YAlO3 (Imma): adjusting the strain along [001] under uniaxial stress to reach a given volume per atom

Using VASP 6.6.1 and PBEsol, we look for the strain along [001] under uniaxial stress at which the calculated volume per atom of YAlO3 (Imma) equals 10.14 Å³, allowing a deviation of 0.01 Å³. The calculations in this exercise can only be run at the following settings: -0.75, 0, +0.75 and +1.5 %.

Our first run is at 0 %, and it comes out at 10.07 Å³.

Since the value is too low and stretching a crystal usually gives it more volume, there is no need to test settings on the other side. The next run, at +1.5 %, produces 10.14 Å³. This lies within the tolerance of the target, so the search ends here.